Locating the pressure at which KScHf2O6 (Amm2) reaches a target band gap

Using GLLB-SC in GPAW 26.7.0, we look for the pressure at which the band gap of KScHf2O6 (Amm2) equals 6.384 eV to within 0.005 eV. All structures used here were first relaxed with r2SCAN. Only the settings 0, 2.5, 5 and 10 GPa can be computed, and the search is restricted to these values.

Our starting point is 10 GPa, which gives 6.477 eV. Because the first run already sat at the end of the range and came out too high, every remaining setting lies on one side of it. We therefore continued with 2.5 GPa and obtained 6.412 eV.

Following a straight line through the last two runs leads to roughly −0.7 GPa. The closest available setting, 0 GPa, yields 6.384 eV. With 6.384 eV at 0 GPa, the target is met after three runs.

The runs discussed above are listed in the table that follows, in the order they were performed.

```
pressure (GPa),band gap (eV)
10,6.477
2.5,6.412
0,6.384
```